We look for the strain along [001] under uniaxial stress at which BaSrTi2O6 (P4/mmm) has a volume per atom of 12.659 Å³. A result within 0.006 Å³ of this counts as a match. All runs use PBE in the unnamed code. The settings available to us are limited to -1, -0.5, 0, +0.5 and +1 %, so the search has to stay within these values.

We begin at 0 %. This first run gives 12.591 Å³. The value so far is too low. We know that stretching a crystal usually gives it more volume, so the next setting should lie on the side this points to. We try +0.5 %, which gives 12.623 Å³. If we draw a straight line through the last two results, it meets the target at roughly +1.06 %. We take the closest available setting, +1 %, and get 12.655 Å³. We have reached 12.659 Å³ within the tolerance, and the search ends here.